### Finding the pressure that gives TeI2 (rutile) a chosen lattice parameter a

This section searches for the pressure that brings the lattice parameter a of TeI2 (rutile) to 8.29 Å, to within 0.02 Å, using r2SCAN+D3(BJ) calculations in VASP 6.6.1. Only the settings 0, 0.5, 1 and 2 GPa are available for runs.

The first run, at 0 GPa, gives 8.48 Å. Here the value is too high, and pressure usually shortens the lattice parameters. This points to 1 GPa as the next setting, which yields 8.18 Å. A linear estimate from the last two results places the target near 0.63 GPa, so the next run is at 0.5 GPa, the closest setting. It gives 8.30 Å. This is within the tolerance of the target, so the search ends after three runs.